One of 13 crystals of four elements is wanted with a transverse speed of sound of 2.586 km/s, within 0.100 km/s. Candidates are calculated one at a time with PET-OMAD-S, using UPET.

Each candidate's mean nearest-neighbour distance has been calculated before, and those values are collected below.

```
candidate	structure	mean nearest-neighbour distance (Å)
Nb3VC2N2	R3m	2.1482
Hf2VCN2	P3m1	2.1637
Ta3Nb3GaPt	R3	2.6335
Al2InCu3O6	C2/m	1.8826
Li2CdGe2Sn	R3m	2.6396
Zr3Ru2WSi3	Amm2	2.5658
Zr2AlWN4	Cm	2.0713
Ti2NbCN2	Amm2	2.1196
In3BiTe4Se2	Imm2	2.9767
InAuPdSb	P3m1	2.7398
YAl2InN4	Cm	1.9633
SiGePbN4	I2_12_12_1	1.8185
MgAl4SnN6	Cm	1.9146
```

Among crystals of four elements, the mean nearest-neighbour distance and the transverse speed of sound tend to move in opposite directions in earlier results, so a larger mean nearest-neighbour distance points to a lower transverse speed of sound. This helps decide where to look. First in line is Hf2VCN2, with a calculated transverse speed of sound of 3.678 km/s. The value lies above the target. A larger mean nearest-neighbour distance is needed, and Zr3Ru2WSi3, with 2.5658 Å, gives 3.364 km/s. Since the value is above the target, the search moves to a crystal with a larger mean nearest-neighbour distance, namely InAuPdSb (2.7398 Å), which gives 1.530 km/s. A linear estimate places the target at a mean nearest-neighbour distance of around 2.6396 Å, so the next candidate is Li2CdGe2Sn, whose mean nearest-neighbour distance is 2.6396 Å. It gives 2.021 km/s. Following a straight line through the last two points leads to a mean nearest-neighbour distance of about 2.5243 Å. The best match left is Ta3Nb3GaPt, with 2.6335 Å, and the calculation returns 2.356 km/s. The search closes here with nothing found. The results so far, read together with the rule that guided each choice, place the wanted mean nearest-neighbour distance between 2.5658 Å and 2.6335 Å. No candidate left to try lies in that range, and the closest any result came was Ta3Nb3GaPt's 2.356 km/s.